Which biaxial strain in the (0001) plane gives GaInSbP (P3m1) the wanted density

The question is at which biaxial strain in the (0001) plane the density of GaInSbP (P3m1) reaches 5.03 g/cm³, within 0.01 g/cm³. I answered it with PBE calculations in Quantum ESPRESSO. Settings other than -0.5, 0, +0.5 and +1 % cannot be run.

I started at +0.5 %, which gives 4.95 g/cm³. The value so far is too low. Since stretching a crystal usually lowers its density, the next run was 0 %, which gave 4.99 g/cm³. Drawing a straight line through the last two results puts the target near -0.50 %. I ran the nearest setting, -0.5 %, and got 5.03 g/cm³. That is within the tolerance of the target, so the search ends here.